Looking through crystals that contain potassium for a wanted band gap

Which of 10 crystals that contain potassium has a band gap of 2.61 eV, within 0.10 eV? The band gap is calculated with r2SCAN in GPAW 26.7.0, one candidate at a time. Candidates with their known mean atomic mass:

| candidate | structure | mean atomic mass (u) |
|---|---|---|
| K3Nb3B2O12 | P-62m | 30.5 |
| K2TiAg2Te4 | P4_2/mcm | 94.7 |
| K2MnF4 | I4/mmm | 29.9 |
| K2AuBi | F-43m | 121.0 |
| CsK3 | Fm-3m | 62.6 |
| K3InCl6 | Fm-3m | 44.5 |
| K3TaNb2B2O12 | Amm2 | 34.9 |
| K2NaP | P6_3mc | 33.0 |
| KInSe2 | P-4m2 | 78.0 |
| K2TaBiO6 | P4/mmm | 56.4 |

Earlier results for crystals that contain potassium show that those with a higher mean atomic mass mostly have a smaller band gap. Used this to choose the next candidate.

Started with CsK3. Its band gap comes out at 0.00 eV. That is below the target. Moved to a lower mean atomic mass with K2MnF4, at 29.9 u. Result: 2.95 eV. A straight line through the last two results puts the target at a mean atomic mass of about 33.7 u. Nearest of those left is K2NaP, at 33.0 u, and it gives 0.64 eV. The value is too low, so the next pick has a lower mean atomic mass. K3Nb3B2O12, with 30.5 u, gives 2.56 eV. This is the crystal sought (target 2.61 eV). Search stopped after four runs.